# Selection of a crystal with a given minimum optical phonon frequency from crystals of space group R32

A minimum optical phonon frequency of 65.3 cm⁻¹, within 4.0 cm⁻¹, is looked for among 9 crystals of space group R32. Candidates are calculated singly with HSE06 in the unnamed code. From earlier calculations, the following values of mean nearest-neighbour distance are available for the candidates:

| candidate | mean nearest-neighbour distance (Å) |
|---|---|
| Al2W3Mo3 | 2.54 |
| Pd5Sn | 2.79 |
| Ta2VN3 | 2.16 |
| TaMo2N3 | 2.18 |
| Al5Mo | 2.71 |
| Ag5Sn | 2.95 |
| Au5Sn | 2.93 |
| Pd3Se2 | 2.53 |
| Ni5Sn | 2.52 |

For crystals of space group R32, earlier results indicate that the minimum optical phonon frequency is mostly lower when the mean nearest-neighbour distance is larger. This trend was applied when selecting candidates. The first candidate is Pd3Se2, for which 114.4 cm⁻¹ is obtained. With the result above the target, Pd5Sn is calculated next, as its mean nearest-neighbour distance of 2.79 Å is larger. This yields 65.9 cm⁻¹. With this, the sought crystal is found, and no further candidates were calculated.